Our target is a mean nearest-neighbour distance of 2.54 Å, within 0.04 Å, among 13 crystals of space group Cm. Candidates are calculated one at a time with PBE in VASP 6.6.1. The mean atomic mass of each candidate is already available, as the following table shows.

| candidate | mean atomic mass (u) |
|---|---|
| Co2Ni3Cu | 59.6 |
| Zn4B3SbO10 | 32.0 |
| Al5InAs3P3 | 47.3 |
| InB5N6 | 21.1 |
| TaNbN | 96.0 |
| Ga3InAsP3 | 61.5 |
| Hf2TiVO8 | 48.6 |
| NbMoAs4 | 81.4 |
| Lu4S5O | 87.6 |
| TaWMo2P4 | 85.1 |
| ZrTaNbN3 | 67.9 |
| CoNiPt6Si4Ge4 | 105.7 |
| AlIn3Sb4 | 107.3 |

Earlier results for crystals of space group Cm show that those with a higher mean atomic mass mostly have a larger mean nearest-neighbour distance, and we use this to guide the choice among them. The first candidate is Zn4B3SbO10, with a mean nearest-neighbour distance of 1.58 Å. Since the value is too low, the next candidate should have a higher mean atomic mass. We chose TaNbN, with 96.0 u, and found 2.16 Å. This is too low, so we turn to a crystal with a higher mean atomic mass: AlIn3Sb4, whose mean atomic mass is 107.3 u. It gives 2.78 Å. Following a straight line through the previous two results, the target lies at a mean atomic mass of about 102.9 u. We therefore take CoNiPt6Si4Ge4, whose mean atomic mass of 105.7 u is closest among the rest, and obtain 2.41 Å. Our results, together with the rule that guided the search, narrow the mean atomic mass of the wanted crystal to a window from 105.7 u to 107.3 u. No untried candidate lies in that window, so the search ends here after four runs. The closest result was 2.41 Å for CoNiPt6Si4Ge4.